**Matching a target formation energy within crystals of space group P-42m that contain selenium**

We are looking for a crystal among 8 crystals of space group P-42m that contain selenium with a formation energy of -0.53 eV/atom, give or take 0.01 eV/atom. Each candidate is calculated in turn with PBEsol in Quantum ESPRESSO 7.5.

Earlier calculations give the volume per atom for each candidate:

```
candidate     volume per atom (Å³)
Tl5CuSe8                     28.29
In5CuSe8                     27.10
Zn4TeSe2S                    22.84
Ga5CuSe8                     23.14
TaCu2AgSe4                   23.83
LiTaCu2Se4                   23.93
TaCuAg2Se4                   25.97
NaLiTiCu2Se4                 22.89
```

Among crystals of space group P-42m that contain selenium, a larger volume per atom has mostly gone together with a higher formation energy in earlier results, which helps guide the choice here.

We start with Zn4TeSe2S, which gives -0.60 eV/atom. That is too low, so we pick a crystal with a larger volume per atom next: TaCu2AgSe4, whose volume per atom is 23.83 Å³. It gives -0.45 eV/atom. From the last two results, a straight line suggests a volume per atom of about 23.30 Å³. Among the remaining crystals, Ga5CuSe8 with 23.14 Å³ is closest. It gives -0.53 eV/atom. So this crystal matches within the tolerance, and the search stops here.